### Finding the biaxial strain in the (100) plane at which TaNbO5 (P2/m) reaches a target density

At what biaxial strain in the (100) plane is the density of TaNbO5 (P2/m) 6.500 g/cm³, to within 0.007 g/cm³? We find out with SevenNet-0 calculations in SevenNet 0.13.0. Runs are possible only at -1, -0.5, 0, +0.5 and +1 %.

At 0 %, the first result is 6.534 g/cm³. The current result is too high. It is known that stretching a crystal usually lowers its density. This points to +1 %, which gives 6.471 g/cm³. A linear estimate places the target at about +0.54 %. Since +0.5 % is the nearest available setting, the next run uses it and gives 6.500 g/cm³. This meets the target of 6.500 g/cm³ within the tolerance, and the search stops.